**Matching a wanted band gap within crystals of space group Cc**

Among 12 crystals of space group Cc, we search for one whose band gap is 1.67 eV within 0.20 eV. The candidates are calculated one by one with G0W0@PBE, using VASP. Structural relaxation was done beforehand with PBE. Below are the candidates together with their known mean atomic mass.

| candidate | mean atomic mass (u) |
|---|---|
| ZrSiN2O | 32.66 |
| AlInO3 | 37.96 |
| YAlO3 | 32.78 |
| TiSiN2O | 23.99 |
| LiPSe2 | 48.96 |
| ScAlInN3 | 38.13 |
| Si2CSO | 23.25 |
| AlGaSe3 | 66.72 |
| AlGaS3 | 38.58 |
| LiAsSe2 | 59.95 |
| SiSnN2O | 38.16 |
| SiGeN2O | 28.95 |

In crystals of space group Cc, as earlier results show, the band gap mostly decreases as the mean atomic mass becomes higher. This served as our guide in the search. We start with SiGeN2O, which gives 5.75 eV. Too high, so we move to a higher mean atomic mass. The candidate LiAsSe2 has 59.95 u and gives 1.08 eV. Too low, so we move to a lower mean atomic mass. The candidate LiPSe2 has 48.96 u and gives 1.63 eV. This is the crystal we were looking for, so the search ends here.